This section searches 11 cadmium-doped crystals that contain nitrogen for a crystal with a change in volume per atom of 1.3 %, allowing a deviation of 0.1 %. Calculations with PET-OMat-S in UPET are carried out for one candidate after another.

For each candidate, the distance to the site's neighbours has already been calculated. These values are given in the table that follows.

```
candidate,crystal structure,defect,mean distance to neighbours (Å)
AlN,zinc blende,"Cd-doped, cell of 54 atoms",2.177
CuBC4N4,P-43m,"Cd-doped, cell of 40 atoms",2.181
YSc2N3,C2/m,"Cd-doped, cell of 24 atoms",2.453
Ga3AlN4,P3m1,"Cd-doped, +3% biaxial strain in the (0001) plane, cell of 32 atoms",2.192
ScAl3N4,P3m1,"Cd-doped, cell of 32 atoms",2.197
Al5Ga2InN8,P-42m,"Cd-doped, cell of 32 atoms",2.180
ScN,rock salt,"Cd-doped, cell of 54 atoms",2.389
Ga3InN4,P3m1,"Cd-doped, cell of 32 atoms",2.203
Al2Ga3N5,Cm,"Cd-doped, cell of 30 atoms",2.216
Sc2AlInN4,I-4m2,"Cd-doped, cell of 32 atoms",2.400
ScAlN2,Cm,"Cd-doped, +1.5% biaxial strain in the (10-10) plane, cell of 36 atoms",2.289
```

Earlier results for cadmium-doped crystals that contain nitrogen indicate that the distance to the site's neighbours and the change in volume per atom mostly move in opposite directions. Candidates with a larger distance to the site's neighbours are therefore expected to have a smaller change in volume per atom. Starting with Cd-doped Al5Ga2InN8, the search obtains a change in volume per atom of 3.2 %. The result lies above the target, so the search turns to Cd-doped Sc2AlInN4, whose distance to the site's neighbours of 2.400 Å is larger. Its calculated value is 1.2 %. This crystal meets the target of 1.3 % within the tolerance, and the search ends after two runs.